We searched 12 crystals of space group C2/m for a longitudinal speed of sound of 3.20 km/s within 0.20 km/s, calculating one candidate at a time with PET-MAD-S 1.6 in UPET 0.3.1.

The volume per atom of each candidate is known from earlier calculations and listed below.

| candidate | volume per atom (Å³) |
|---|---|
| ZnH8Br2N4 | 10.47 |
| Ba4P2ClF | 32.85 |
| Hf5CN4 | 11.82 |
| Cs4LiAgBi2 | 44.40 |
| Ge4Te3Se | 25.57 |
| ZrTa3C2 | 14.44 |
| Zr4TiC5 | 12.60 |
| Mg2ZnC3N6 | 10.77 |
| Hg3Os4Si3 | 17.22 |
| Mg3SbAs | 23.70 |
| Cd8Se5S3 | 21.87 |
| In2BiSbTe4 | 33.17 |

Following earlier results for crystals of space group C2/m, in which a larger volume per atom mostly came with a lower longitudinal speed of sound, the choice is made accordingly.

First up is Mg2ZnC3N6: 7.31 km/s. Above the target, hence Ba4P2ClF next, whose volume per atom of 32.85 Å³ is larger. Result: 3.41 km/s. By a straight line through the last two results, the target lies at a volume per atom of about 34.04 Å³. The closest remaining crystal, In2BiSbTe4 (33.17 Å³), gives 2.78 km/s. After three runs, the search stops without a find. Going by the results and the search rule, the volume per atom should be between 32.85 Å³ and 33.17 Å³, and none of the remaining candidates has a value in that range. The closest was Ba4P2ClF, with 3.41 km/s.